The target is an ionisation energy of 5.129 eV, with a tolerance of 0.020 eV. There are 13 films with (010) faces that contain phosphorus to choose from. Each ionisation energy comes from a PBEsol calculation in Quantum ESPRESSO 7.5.

For reference, the table gives the band gap of all candidates. The numbers are from earlier calculations.

| candidate | crystal structure | film | band gap (eV) |
|---|---|---|---|
| AlGa3As2P2(010) | Cm | 3.9 Å | 1.719 |
| Ga3SbAsP(010) | Cm | 8.1 Å | 0.861 |
| Al3GaIn2As3P3(010) | Cm | 12.1 Å | 1.056 |
| ZnSiAsP(010) | Cc | 3.9 Å | 1.291 |
| AlGa2InP4(010) | Cm | 5.9 Å | 1.095 |
| Al6SbAs3P2(010) | Cm | 12.1 Å | 0.651 |
| Al2Ga3AsP4(010) | Cm | 7.8 Å | 1.136 |
| Ga4InAs2P3(010) | Cm | 7.9 Å | 1.051 |
| Al2GaInP4(010) | Cm | 7.9 Å | 1.291 |
| Al2In3As2P3(010) | Cm | 8.2 Å | 1.216 |
| Al2GaIn3As3P3(010) | Cm | 18.4 Å | 0.998 |
| Al2In2As3P(010) | Cm | 10.3 Å | 0.813 |
| GaIn2P3(010) | Imm2 | 12.1 Å | 1.115 |

The choice of candidate relies on earlier results for films with (010) faces that contain phosphorus. In those results, the ionisation energy is mostly higher where the band gap is larger. For AlGa3As2P2(010), the first candidate, the ionisation energy is 5.502 eV. The value is too high. The next crystal, ZnSiAsP(010), has a smaller band gap of 1.291 eV. The result is 5.653 eV. This goes against the rule of thumb. ZnSiAsP(010) moved the result away from the target. Factors other than the band gap play a part. As the result lies above the target, Al6SbAs3P2(010) is chosen next for its smaller band gap of 0.651 eV. It yields 5.133 eV. This crystal meets the target. No further candidates were checked.